**A target Young's modulus among crystals that contain nitrogen**

To find a crystal with a Young's modulus of 236 GPa, within 10 GPa, among 14 crystals that contain nitrogen, we calculate the Young's modulus of the candidates one by one, with r2SCAN in the unnamed plane-wave code. For each candidate the formation energy is known from earlier calculations, and the values are as follows.

```
candidate    structure  formation energy (eV/atom)
Al5Ga3As4N4         Cm                       −0.30
TiNbN2           P-3m1                       −1.58
ZrZnN2            P3m1                       −1.12
ZrNb3N4          P-6m2                       −1.44
Zr3HfN4           Cmmm                       −1.93
Ta5Mo3N8          Amm2                       −0.89
Al2InN3          P-3m1                       −0.80
GaIn3N4           P3m1                       −0.18
YIn2N3           P-3m1                       −0.61
Ca6SiBiN2        Fm-3m                       −0.98
Mg2SiSnN4          I-4                       −0.89
Hf2NbCN2         P-3m1                       −1.42
NbSi3N4          Pm-3m                        0.24
HfVN2             Pmmn                       −1.47
```

Earlier results for crystals that contain nitrogen show that those with a higher formation energy mostly have a lower Young's modulus, and this guides the choice.

The search begins with Zr3HfN4, whose Young's modulus turns out to be 397 GPa. Since the value is too high, we pick a candidate with a higher formation energy. That is ZrZnN2, at −1.12 eV/atom, which yields 231 GPa. With this crystal the target of 236 GPa is met, and the search ends after two runs.